# Worked example: a target density among crystals of space group R3m

Task: search 12 crystals of space group R3m for a density of 2.87 g/cm³ within 0.30 g/cm³, running PBE in Quantum ESPRESSO 7.5 for one candidate at a time.

The candidates, with their known mean atomic mass:

<table>
<tr><th>candidate</th><th>mean atomic mass (u)</th></tr>
<tr><td>ZnSnTeSe</td><td>97.67</td></tr>
<tr><td>SiSn</td><td>73.40</td></tr>
<tr><td>KScTeS</td><td>60.93</td></tr>
<tr><td>Al3CoAg</td><td>49.55</td></tr>
<tr><td>KClO3</td><td>24.51</td></tr>
<tr><td>V3RuO6</td><td>34.99</td></tr>
<tr><td>Tl3AsS3</td><td>112.03</td></tr>
<tr><td>AlCoNi2</td><td>50.83</td></tr>
<tr><td>Hf4TiCN4</td><td>82.99</td></tr>
<tr><td>SiGeSn2</td><td>84.53</td></tr>
<tr><td>AlGa2In2P5</td><td>55.09</td></tr>
<tr><td>HfNbCN</td><td>74.35</td></tr>
</table>

Guide: in earlier results for crystals of space group R3m, the density is mostly higher where the mean atomic mass is higher. The first candidate is AlGa2In2P5, with a density of 3.96 g/cm³. This is too high, so a crystal with a lower mean atomic mass comes next: Al3CoAg, with a mean atomic mass of 49.55 u. It gives 5.36 g/cm³. Against the rule of thumb, Al3CoAg lands further from the target. Clearly mean atomic mass alone does not decide, and we continue. Since the value is too high, KClO3 follows, its mean atomic mass being lower at 24.51 u. It yields 2.26 g/cm³. A straight line through the last two results puts the target at a mean atomic mass of about 29.44 u. Of the crystals left, V3RuO6 comes nearest (34.99 u), and it gives 2.84 g/cm³. This crystal meets the tolerance and ends the search.